Which of the crystals of four elements has the wanted maximum zone-centre phonon frequency without LO shift?

We look for a crystal with a maximum zone-centre phonon frequency without LO shift of 1217.19 cm⁻¹, within 20.00 cm⁻¹. There are 11 crystals of four elements to choose from. Each candidate is calculated on its own, with PBE in VASP.

Here is the mean nearest-neighbour distance for each candidate, taken from earlier calculations.

| candidate | mean nearest-neighbour distance (Å) |
|---|---|
| Zn2HgTe2S (P3m1) | 2.56 |
| MgCdPCl (Pmm2) | 2.50 |
| GaInCu2O4 (Pmma) | 1.92 |
| CsLuS2O8 (C2/m) | 1.69 |
| Li2ZrTeO6 (R3) | 1.97 |
| Na2Ca2SbAs (P4mm) | 2.98 |
| NaPSeS (R3m) | 2.63 |
| ScAl2InN4 (R-3m) | 2.14 |
| Ba2HfPbO6 (P4/mmm) | 2.29 |
| Sc2GaInO6 (P-6m2) | 2.06 |
| MnCoNiSi (F-43m) | 2.45 |

Which candidate comes next? For crystals of four elements, earlier results help. A larger mean nearest-neighbour distance there mostly means a lower maximum zone-centre phonon frequency without LO shift.

Candidate 1 is GaInCu2O4. We get a maximum zone-centre phonon frequency without LO shift of 693.15 cm⁻¹. The result is too low, so we go to a smaller mean nearest-neighbour distance. The next candidate is CsLuS2O8 (mean nearest-neighbour distance 1.69 Å). We get 1209.91 cm⁻¹. The search ends here, after two runs. This is the crystal we looked for.